The aim is to determine at which biaxial strain in the (0001) plane the minimum direct gap of SiSn (P3m1) reaches 0.400 eV, within 0.010 eV. This is addressed with calculations at the PBE level in Elk. Calculations are available only at -1.5, -1, -0.5 and 0 %.

At 0 %, the starting point, the calculation gives 0.197 eV.
A value that is too low at the very edge of the range leaves only one direction open. Accordingly, -0.5 % is tried next, with a result of 0.262 eV.
On a linear estimate from the last two points, the target would be met at about -1.56 %. A run at -1.5 %, the nearest setting available, gives 0.396 eV.
This is within the tolerance of the target, and the search ends here.